The question here is at which biaxial strain in the (111) plane the basal-plane Drude plasma energy of W (bcc) reaches 7.882 eV, within 0.030 eV. We answer it with PBE calculations in Elk. These calculations use structures that were relaxed with a different method, PBEsol. Keep in mind that runs are possible only at -2, -1, +1 and +2 %, and at no other setting.

First we try −2 %. The result is 8.028 eV. Starting at the edge of the available settings gave a value above what we want. Nothing lies past that edge, so the search can only continue inward, with +1 %. That run gives 7.588 eV. Putting a straight line through the last two results puts the target at roughly −1.0 %. The closest setting is −1 %, and there we get 7.900 eV. This is close enough to 7.882 eV, and we can stop after three runs.